Among 8 crystals of space group Pm-3m, one with a minimum optical phonon frequency of 103.57 cm⁻¹, within 3.00 cm⁻¹, is sought. Candidates are calculated one at a time with BEEF-vdW in VASP.

Each candidate's volume per atom is known from earlier calculations and appears in the following table.

| candidate | volume per atom (Å³) |
|---|---|
| Y3ScO | 23.24 |
| Hf3CdN4 | 12.15 |
| Hf3CuN4 | 11.36 |
| MgHf3N4 | 11.41 |
| Y3AlO | 21.25 |
| Sr3InO | 29.17 |
| Ba3InO | 34.15 |
| Ti4C3N | 10.03 |

Earlier results for crystals of space group Pm-3m link volume per atom and minimum optical phonon frequency: where the volume per atom is larger, the minimum optical phonon frequency is mostly lower. This rule guides the search.

1. The search starts with Ti4C3N, which gives 281.49 cm⁻¹.
2. That lies above the target. Choosing a larger volume per atom leads to Ba3InO, at 34.15 Å³, which gives 45.23 cm⁻¹.
3. Linear estimate from the last two results: a volume per atom of about 28.19 Å³. The closest remaining candidate is Sr3InO, at 29.17 Å³, giving 79.95 cm⁻¹.
4. A linear estimate puts the target near a volume per atom of 25.78 Å³, so Y3ScO, the nearest remaining at 23.24 Å³, comes next. The result is 137.34 cm⁻¹.

No untried candidate has a volume per atom between 23.24 Å³ and 29.17 Å³, which is where the results so far and the search rule put the wanted crystal. The search therefore stops. Its closest result was 79.95 cm⁻¹, for Sr3InO.